Search for a wanted static permittivity among crystals of space group F-43m

Among 8 crystals of space group F-43m, the task is to find one with a static permittivity of 10.5, within 0.2. The static permittivity is calculated with PBEsol in VASP 6.6.1, one candidate at a time.

The table below lists the minimum direct gap of every candidate, taken from earlier calculations.

| candidate | minimum direct gap (eV) |
|---|---|
| TiSnO4 | 3.89 |
| Li6PIO5 | 5.28 |
| MgZnAl4Se8 | 1.67 |
| MgZnAl4S8 | 2.44 |
| TlAgGeF6 | 2.86 |
| SrMgFeH6 | 1.43 |
| MgZnAl4O8 | 4.42 |
| MgZnGa4O8 | 2.94 |

The selection is guided by a trend seen in earlier results for crystals of space group F-43m: a larger minimum direct gap mostly comes with a lower static permittivity.

1. Starting with TiSnO4, the calculated static permittivity is 4.8.
2. This is too low, so the next candidate has a smaller minimum direct gap: MgZnAl4S8, whose minimum direct gap is 2.44 eV. It gives 10.8.
3. From the last two results, a straight line reaches the target at a minimum direct gap of roughly 2.51 eV. The remaining candidate closest to this is TlAgGeF6, at 2.86 eV, and it gives 11.0.
4. The result for TlAgGeF6 moved away from the target, against the rule of thumb, so the minimum direct gap does not settle the matter on its own. The search continues. Since the value is too high, the next choice is MgZnGa4O8, with a larger minimum direct gap of 2.94 eV. The result is 10.6.

This is the crystal the search was looking for.